We seek, among 12 crystals that contain titanium, one whose mean nearest-neighbour distance is 2.0888 Å within 0.0070 Å, calculating the mean nearest-neighbour distance of one candidate at a time with PET-OMAD-S+D3(BJ) in UPET. The mean atomic mass of each candidate is already known:

| candidate | mean atomic mass (u) |
|---|---|
| Sr2ZrTiO6 (P4/mmm) | 41 |
| KLaTi2O6 (P4/mmm) | 37 |
| TiZnO3 (R-3) | 32 |
| Sr2TiSnO6 (P4/mmm) | 44 |
| Li2La2Ti3O10 (I4/mmm) | 35 |
| TiBr2F2 (Cmmm) | 49 |
| TiSn3O8 (I-42m) | 44 |
| Ba2TiSnO6 (P4/mmm) | 54 |
| La3Ti2N3O4 (I-4m2) | 52 |
| HfTiO4 (P2_12_12) | 48 |
| NaLaTi2O6 (P4/mmm) | 35 |
| BaTiO3 (Amm2) | 47 |

Trend for crystals that contain titanium from earlier results: higher mean atomic mass, mostly larger mean nearest-neighbour distance. The candidates are chosen accordingly.

1. First candidate: NaLaTi2O6, with a mean nearest-neighbour distance of 2.0678 Å.
2. Too low, so a crystal with a higher mean atomic mass is next: Sr2ZrTiO6, with mean atomic mass 41 u. It gives 2.1251 Å.
3. A straight line through the last two results puts the target at a mean atomic mass of about 37 u. Nearest among those left: KLaTi2O6 (37 u), which gives 2.0898 Å.

The target is 2.0888 Å, and this crystal meets it. Total: three runs.